You wanted to know what share of C replaced by Si brings the volume per atom of C (diamond) to 7.94 Å³, give or take 0.70 Å³. I ran PET-OMat-S calculations in UPET 0.3.1 to find out. The calculations can only be run at 0, 25, 50, 87.5 and 100 %.

A first calculation at 0 % came out at 5.71 Å³. The first run used a setting at one end of the range, and its result was too low. That leaves only the settings on one side, so I tried 25 % next, which gave 8.10 Å³. That falls within the tolerance, so no further runs were needed.